**Finding the biaxial strain in the (0001) plane that gives LaAl2Ge2 (P-3m1) the wanted volume per atom**

We want to find the biaxial strain in the (0001) plane at which LaAl2Ge2 (P-3m1) has a volume per atom of 21.80 Å³, within 0.04 Å³. The runs are done with PBEsol in the unnamed code. Keep in mind that calculations are available only at -1.5, -0.75, 0, +0.75 and +1.5 %, so the answer has to be one of these settings.

The calculation at -1.5 % comes out at 21.62 Å³.

So far the result is too low. Recall that stretching a crystal usually gives it more volume. Following that, we try 0 % next and obtain 21.98 Å³.

Drawing a straight line through the last two results, we expect the target at about -0.75 %. The nearest setting we can use is -0.75 %, and it gives 21.80 Å³.

This is within the tolerance, so the search stops here.

For reference, here are all the runs in the order they were carried out.

| strain (%) | volume per atom (Å³) |
|---|---|
| -1.5 | 21.62 |
| 0 | 21.98 |
| -0.75 | 21.80 |